Identifying a crystal with a prescribed maximum gap near the Fermi level among point defects in crystals that contain sulfur

This section searches 8 point defects in crystals that contain sulfur for one whose maximum gap near the Fermi level equals 1.77 eV, allowing a deviation of 0.06 eV. Each candidate is calculated separately in SIESTA 5.4.2 with PW91. For each candidate, the distance to the site's neighbours has been determined in previous calculations, as summarised in the table below.

```
candidate   crystal structure                                             defect  mean distance to neighbours (Å)
Zn2SeS                 Pmn2_1                                           12.5% As                            2.432
CdZnS2                   P3m1                         Al-doped, cell of 36 atoms                            2.380
Cd2SeS                   P3m1                                           16.7% Ag                            2.638
CdPb3S4                  Pmmm                                           16.7% Sb                            2.839
ZnS                      Imm2  6.25% P, +0.75% biaxial strain in the (110) plane                            2.314
MgZn2Cd3S6               P3m1                         In-doped, cell of 36 atoms                            2.606
Zn8SeS7                    Pm                                           6.25% Al                            2.345
Zn2HgS3                P6_3mc                         In-doped, cell of 36 atoms                            2.587
```

Among point defects in crystals that contain sulfur, a larger distance to the site's neighbours has generally been found to accompany a smaller maximum gap near the Fermi level in earlier results. The selection of candidates is guided accordingly. As the first candidate, In-doped MgZn2Cd3S6 is calculated, yielding a maximum gap near the Fermi level of 1.23 eV. To raise the result, a candidate with a smaller distance to the site's neighbours is selected, namely Zn2SeS with 12.5% As (2.432 Å). It yields 1.29 eV. This value is too low, so a crystal with a smaller distance to the site's neighbours is considered next: ZnS with 6.25% P, whose distance to the site's neighbours is 2.314 Å. It gives 2.05 eV. Drawing a straight line through the two most recent results, the target corresponds to a distance to the site's neighbours of roughly 2.357 Å. Among the candidates left, Zn8SeS7 with 6.25% Al, with 2.345 Å, lies closest, and its calculation gives 1.74 eV. With this result, the crystal sought has been found, the target of 1.77 eV having been met after four runs.